### Search among crystals that contain aluminium for a crystal with the wanted electronic permittivity

The question is which of 10 crystals that contain aluminium has an electronic permittivity of 8.65, to within 0.20. The electronic permittivity is calculated for one candidate at a time with PBEsol in VASP 6.6.1. The minimum direct gap of each candidate is known from earlier calculations:

```json
[
  {"candidate": "AlBP2", "structure": "R3m", "minimum direct gap (eV)": 1.456},
  {"candidate": "Sc2AlGaN4", "structure": "Cm", "minimum direct gap (eV)": 1.440},
  {"candidate": "ScAl2BiO6", "structure": "R3", "minimum direct gap (eV)": 2.987},
  {"candidate": "Al2Se2S", "structure": "Imm2", "minimum direct gap (eV)": 2.090},
  {"candidate": "Al6SbAs3P2", "structure": "P31m", "minimum direct gap (eV)": 1.654},
  {"candidate": "Na2AlGaO4", "structure": "P-3m1", "minimum direct gap (eV)": 1.477},
  {"candidate": "Al2BN3", "structure": "Immm", "minimum direct gap (eV)": 3.553},
  {"candidate": "La2AlGaO6", "structure": "P4/mmm", "minimum direct gap (eV)": 3.529},
  {"candidate": "YAlO3", "structure": "R-3c", "minimum direct gap (eV)": 5.082},
  {"candidate": "Al3AsP2", "structure": "Imm2", "minimum direct gap (eV)": 1.443}
]
```

Among crystals that contain aluminium, a larger minimum direct gap has mostly gone with a lower electronic permittivity in earlier results. The search uses this as a guide.

First up is La2AlGaO6, which gives 4.90. The value falls short, so we pick Na2AlGaO4, with a smaller minimum direct gap of 1.477 eV. Result: 3.79. Against expectation, Na2AlGaO4 lands further from the target. Minimum direct gap is evidently not the only factor, and the search continues. As the result is below the target, the next candidate should have a smaller minimum direct gap. Sc2AlGaN4, at 1.440 eV, comes out at 8.74. This crystal is the one sought, and the search ends.